For Rb2K3Cl5 (C2/m), the band gap depends on the biaxial strain in the (001) plane. The search seeks a band gap of 4.96 eV, within 0.01 eV. The calculations use VASP with PBEsol. Runs can be made at -2, -1, 0, +1 and +2 % only.

The first run, at +2 %, gives 4.84 eV. A result that is too low at an extreme setting leaves settings on one side only. The search therefore continued with +1 %. This run gave 4.90 eV. A straight line through the last two runs reaches the target at about 0.0 %. The nearest available setting is 0 %. It gives 4.96 eV. This is close enough to the target. The search took three runs in all.